The task: find, among 11 crystals that contain sulfur, a crystal whose elastic constant C12 equals 49.34 GPa to within 2.00 GPa. PBE+D3(BJ) calculations in VASP 6.6.1 handle one candidate at a time.

Earlier calculations give the volume per atom of each candidate, as the following table lists.

```
candidate          volume per atom (Å³)
GeSeS (P6_3mc)                   20.813
ZrHf2Se5S (P3m1)                 23.832
WMoS2O2 (P-6m2)                  14.311
BeCdSeS (P3m1)                   20.481
SiPbS4 (P-4m2)                   23.325
TaS2 (R3m)                       18.453
AlGaSeS (P3m1)                   22.947
Bi2Sb2Te3S3 (R3m)                28.290
ZrTi2S6 (P-3m1)                  19.280
Ga2S3 (P-3m1)                    18.921
Zr2Se3S (P3m1)                   23.730
```

To choose candidates, we use a trend from earlier results: among crystals that contain sulfur, a larger volume per atom mostly comes with a lower elastic constant C12.

A first calculation for WMoS2O2 yields 84.21 GPa.

We need a larger volume per atom and take ZrTi2S6, with 19.280 Å³. It returns 25.60 GPa.

A straight line through the last two results places the target at a volume per atom of about 17.267 Å³. Among the remaining candidates, TaS2 comes nearest, with 18.453 Å³, and gives 66.88 GPa.

The result exceeds the target. Next comes Ga2S3, whose volume per atom is larger at 18.921 Å³, and it yields 49.99 GPa.

That matches the target 49.34 GPa within the tolerance, and the search stops at this crystal after four runs.